## Which of the crystals of the WC type has the wanted Fermi velocity?

The task is to pick from 12 crystals of the WC type the one whose Fermi velocity comes within 0.30 ×10⁵ m/s of 6.16 ×10⁵ m/s. Calculations with PBE+rVV10L in VASP are run for one candidate at a time. We start from what earlier calculations have already established, namely the mean nearest-neighbour distance of each candidate, given in the table that follows.

\begin{tabular}{lr}
\hline
candidate & mean nearest-neighbour distance (Å) \\
\hline
InNi & 2.67 \\
InAu & 2.85 \\
WP & 2.46 \\
NbC & 2.27 \\
InCu & 2.77 \\
VC & 2.11 \\
MoN & 2.18 \\
AuPt & 2.81 \\
InAg & 2.98 \\
MoP & 2.45 \\
MoC & 2.19 \\
LiRh & 2.65 \\
\hline
\end{tabular}

To guide the choice, we use what earlier results for crystals of the WC type show, namely that a larger mean nearest-neighbour distance usually comes with a higher Fermi velocity.

The search opens with InAg, whose Fermi velocity is 11.39 ×10⁵ m/s.

The value lies above the target, so the next candidate should have a smaller mean nearest-neighbour distance. We take MoP, with 2.45 Å, and obtain 6.17 ×10⁵ m/s.

This is the crystal we were looking for, and it took two runs to find it.